## A screen of films with (11-20) faces by electron affinity

The search covers 11 films with (11-20) faces, looking for an electron affinity of 3.33 eV with a tolerance of 0.05 eV. Each candidate is calculated separately with LDA in VASP. All structures were first relaxed with PBE and then used for these calculations. Earlier calculations give the band gap of each candidate, listed in the table below.

| candidate | crystal structure | film | band gap (eV) |
|---|---|---|---|
| KCaCO3F(11-20) | P-6m2 | 5.2 Å | 3.897 |
| Pb2PF(11-20) | R-3m | 8.3 Å | 0.316 |
| Si2GeSn(11-20) | P3m1 | 6.2 Å, H-capped | 1.869 |
| Si3Sn(11-20) | R3m | 12.2 Å, H-capped | 0.816 |
| Si2Ge(11-20) | P3m1 | 5.9 Å, H-capped | 1.427 |
| MgSiO3(11-20) | R3c | 7.3 Å | 3.434 |
| Al3Ga2SbAs4(11-20) | R3m | 8.3 Å | 0.924 |
| HgCdSe2(11-20) | P3m1 | 6.6 Å | 1.232 |
| ScAlO3(11-20) | R3c | 10.2 Å | 3.789 |
| GaAs(11-20) | wurtzite | 12.2 Å | 0.844 |
| SiGe(11-20) | P-3m1 | 9.9 Å, H-capped | 1.009 |

The choice is guided by earlier results for films with (11-20) faces: in these, a larger band gap mostly comes with a smaller electron affinity.

For KCaCO3F(11-20), the first candidate, the result is 2.03 eV. With the result below the target, the search moves to a smaller band gap and takes Si2Ge(11-20) (1.427 eV), which gives 3.49 eV. Following a straight line through the two latest results, the target lies at a band gap near 1.698 eV, so Si2GeSn(11-20) (1.869 eV), the nearest remaining candidate, is tried and gives 3.34 eV. With this result the crystal sought is found, and no further candidates are examined.